The question is which biaxial strain in the (001) plane gives GaNi2As (Pmc2_1) a density of 8.331 g/cm³, within 0.010 g/cm³. Runs at several settings with PBEsol in VASP answer it. For reference, the available settings are -2, -1, 0, +1 and +2 %, and no others.

Starting at 0 %, the calculation gives 8.253 g/cm³.

The value so far is too low. Since stretching a crystal usually lowers its density, the next run moves to -1 %, which gives 8.325 g/cm³.

With this, the target of 8.331 g/cm³ is reached within the tolerance, and no further runs are needed.